## Searching over the pressure for a target density in Li4CuAsF3 (P6/mmm)

At what pressure does the density of Li4CuAsF3 (P6/mmm) reach 3.51 g/cm³, to within 0.01 g/cm³? We answer this with calculations using WC in SIESTA. The set of available settings is limited to 0, 1.5, 3 and 4.5 GPa.

The first calculation is made at 0 GPa and gives 3.32 g/cm³. The value so far is too low. Since pressure raises the density, the next setting should be 1.5 GPa, which gives 3.42 g/cm³. From a straight line through the two most recent points, the target lies near 2.8 GPa. At 3 GPa, the nearest available setting, the result is 3.51 g/cm³. The target of 3.51 g/cm³ is met within the tolerance, and the search ends here.